# Screening of crystals of space group R-3m that contain tellurium for elastic constant C33

The search seeks, among 12 crystals of space group R-3m that contain tellurium, one with an elastic constant C33 of 50.7 GPa to within 2.0 GPa, calculating each candidate in turn with PET-OMat-S in UPET. Earlier calculations provide the mean nearest-neighbour distance for every candidate, as shown below.

```
candidate	mean nearest-neighbour distance (Å)
InBiTe2	3.231
ZnPbTe2	3.013
Pt4GeTe5	2.796
LiYTe2	3.056
Ge2TeSe	2.890
TlSbTe2	3.199
Sn5Te3Se2	3.116
Ge3SnTe4	3.032
SnSb2Te2Se2	2.974
LuTlTe2	3.164
CoNiTe2	2.628
LiVTe2	2.830
```

Earlier results for crystals of space group R-3m that contain tellurium show that those with a larger mean nearest-neighbour distance mostly have a lower elastic constant C33, which guides the choice of candidates.

For SnSb2Te2Se2, the first candidate, the elastic constant C33 comes out as 69.0 GPa.

The value is too high. Sn5Te3Se2 is calculated next, because its mean nearest-neighbour distance of 3.116 Å is larger. The result is 53.9 GPa.

From the last two results, a linear estimate gives a mean nearest-neighbour distance of about 3.146 Å. The closest candidate left is LuTlTe2 (3.164 Å), which gives 50.2 GPa.

This crystal is therefore the one sought, and the search ends.